Biaxial strain in the (110) plane needed for a given density in ZrSO (P4/nmm)

At which biaxial strain in the (110) plane does the density of ZrSO (P4/nmm) reach 5.801 g/cm³, within 0.020 g/cm³? Calculations with r2SCAN in the unnamed code answer this. The settings available for runs are -3.6, -2.4, -1.2 and 0 %, and no others.

We start at 0 %. The result is 5.596 g/cm³.

The value so far is too low. We know that stretching a crystal usually lowers its density. This points to −1.2 % as the next setting. It gives 5.683 g/cm³.

A straight line through the last two runs reaches the target at about −2.8 %. The nearest available setting is −2.4 %. It gives 5.768 g/cm³.

The last change was in the right direction. It was too small, so −3.6 % comes next. It yields 5.851 g/cm³.

The search ends without a match. Settings −3.6 % and −2.4 % are neighbours, and 5.801 g/cm³ falls between their results. Neither lies within the tolerance. Closest is −2.4 %, which gives 5.768 g/cm³. Interpolating between the two results gives about −2.9 %.